# Biaxial strain in the (10-10) plane as a control on the volume per atom of GaSb (wurtzite)

We sought the biaxial strain in the (10-10) plane at which the volume per atom of GaSb (wurtzite) reached 29.3 Å³ to within 0.1 Å³, using PBEsol calculations in VASP 6.6.1. Only the settings -2, -1, 0, +1 and +2 % were accessible to the calculations.

At 0 %, the first result was 28.5 Å³.

+1 % came next and gave 28.9 Å³. It was chosen because the value had been too low and stretching a crystal usually gives it more volume.

A straight line through the last two runs reached the target at about +2.0 %. The nearest available setting was +2 %, which gave 29.3 Å³.

The value was within the tolerance, which ended the search.